The volume per atom of GaIn3O6 (R3) should come to 11.751 Å³, within 0.010 Å³. I search over the biaxial strain in the (0001) plane, with PBEsol in VASP. Runs are possible at -2.4, -1.6, -0.8 and 0 % only.

At -2.4 % the result is 11.663 Å³. So far the result is too low. I know that stretching a crystal usually gives it more volume. That points to -0.8 %, and there I got 11.851 Å³. A linear estimate gives about -1.65 %. I take -1.6 %, the nearest setting, and get 11.758 Å³. This result is within the tolerance, so no further runs are needed.